### Strain along [001] under uniaxial stress and the volume per atom of Ba2ZrTiO6 (P4/mmm)

This section determines, by PBE calculations in Quantum ESPRESSO, the strain along [001] under uniaxial stress for which the volume per atom of Ba2ZrTiO6 (P4/mmm) is 14.02 Å³, within 0.01 Å³. No settings other than -1, 0, +1 and +2 % are accessible to calculation.

The first run, at 0 %, gives 14.09 Å³. At this stage the result was too high. It is known that stretching a crystal usually gives it more volume. Accordingly, the search moved to -1 %, where the calculated value was 14.01 Å³. This result lies within the tolerance, and the search ended.